Selecting from crystals of space group Amm2 by Young's modulus

We search 15 crystals of space group Amm2 for a Young's modulus of 178.44 GPa, within 20.00 GPa, calculating one candidate at a time with PET-MAD-S 1.6 in UPET 0.3.1.

For reference, the table lists the volume per atom of each candidate, taken from earlier calculations.

```
candidate,volume per atom (Å³)
W2MoSiC2,12.10
BeCd2,19.03
Zn4In2CuAgSe8,24.43
Ca2AgPb,28.92
Ta2Nb3N5,10.86
Ta2MoCN2,11.41
GaCuTeS,22.96
AlGaW2B2,11.46
AlB3Sb2P2,16.70
GaB3P2N2,10.41
Ta2VCN2,11.08
PdPtGe,15.33
Y4Al4SiGe3,20.14
W2SiGe3,14.59
AlGaIn2SbAs3,27.04
```

To decide which candidate to try, we rely on earlier results for crystals of space group Amm2, in which those with a larger volume per atom mostly have a lower Young's modulus.

1. The search starts with AlGaIn2SbAs3, for which the result is 75.29 GPa.
2. That is too low, so the next candidate should have a smaller volume per atom: GaCuTeS, with 22.96 Å³, which gives 64.16 GPa.
3. The result for GaCuTeS does not follow the expected trend and lies further from the target. So the volume per atom is not all that counts, and the search goes on. Since the result is below the target, we turn to a crystal with a smaller volume per atom, namely BeCd2 (19.03 Å³). It gives 66.90 GPa.
4. The value is too low. A smaller volume per atom should help, so we take W2SiGe3, whose volume per atom is 14.59 Å³, and obtain 344.19 GPa.
5. The linear estimate from the last two results is a volume per atom of roughly 17.24 Å³. Among those left, AlB3Sb2P2, at 16.70 Å³, is nearest, and its calculation gives 178.55 GPa.

The search is thus finished after five runs, since this crystal is the one we set out to find.